**Setting the volume per atom of Al3GaSb3As (Cm) by biaxial strain in the (100) plane**

At which biaxial strain in the (100) plane does the volume per atom of Al3GaSb3As (Cm) come to 28.3 Å³, within 0.1 Å³? Calculations with PBEsol in VASP answer this. Runs are available only at the following settings: -2, -1, 0, +1 and +2 %.

A first calculation at 0 % returns 27.5 Å³.
The current value is too low. Since stretching a crystal usually gives it more volume, the next run uses +2 %. It gives 28.3 Å³.
The target of 28.3 Å³ is met within tolerance, and the search stops here.